Calculations with LDA (VWN) in FLEUR were used to find the biaxial strain in the (0001) plane at which HfSnSe2S2 (P3m1) has a band gap of 0.326 eV, within 0.020 eV. The calculations used structures that had previously been relaxed with PBE+D3(BJ). Runs can be performed at -4.5, -3, -1.5 and 0 %, and at no other setting.

We started at -4.5 % and obtained 0.000 eV.

The search began at an extreme setting. That run gave a value below the target. All remaining candidates therefore lie on one side. The next run, at -1.5 %, gives 0.334 eV. This lies within the tolerance of the target value. No further runs are needed.